# Choosing the share of Mg replaced by Be for Mg2C (antifluorite) to reach a set volume per atom

Which share of Mg replaced by Be gives Mg2C (antifluorite) a volume per atom of 7.42 Å³, within 0.30 Å³? To find out, we ran HSE06 calculations in the unnamed code at several settings. Only the settings 0, 25, 50, 87.5 and 100 % were available for the runs.

We begin at 0 %, which yields 13.23 Å³. With the first run at the extreme setting and its value too high, there is no room to move outward. The search proceeds with 25 % and obtains 11.69 Å³. Drawing a straight line through the two most recent points gives roughly 94 % for the target. The closest setting we can use is 100 %, and it yields 6.65 Å³. From a straight line through the latest two values, the target falls at roughly 89 %. Running the nearest setting, 87.5 %, gives 7.47 Å³. This lies within the tolerance, which completes the search.